Screening crystals of three elements for a set value of minimum direct gap

The task is to find, among 14 crystals of three elements, one with a minimum direct gap of 0.208 eV within 0.050 eV. The minimum direct gap is calculated with r2SCAN+D3(BJ) in VASP 6.6.1, candidate by candidate.

Earlier calculations give the following volume per atom for the candidates:

```
candidate  structure  volume per atom (Å³)
Mo2TeS3         P3m1                19.492
ZnSnN2        Pna2_1                13.371
In2TeSe         C2/m                29.889
Sb4Te5Se        P2/m                31.845
GaB5N6         P-62m                 9.563
In6Se5S           Cm                29.045
LiBeAs        P4/nmm                14.003
WSeS          P6_3mc                19.172
Ga2AsP         P-4m2                21.206
NbI2O             C2                27.191
GaInS2          P3m1                23.787
As2TeS2       I4_1md                27.598
ZnGa2S4         R-3m                20.006
In8Se5S3          Cm                28.536
```

Earlier results for crystals of three elements show that those with a larger volume per atom mostly have a smaller minimum direct gap. This guides the choice.

1. Run 1, Mo2TeS3: 0.908 eV.
2. Too high. We move to a larger volume per atom and take GaInS2 (23.787 Å³), which gives 1.486 eV.
3. The result for GaInS2 runs against the rule of thumb, showing that volume per atom is not the only factor. We continue. Since the value is too high, we pick Sb4Te5Se, whose volume per atom is larger at 31.845 Å³. The result is 0.195 eV.

This crystal is therefore the one looked for. Search complete after three runs.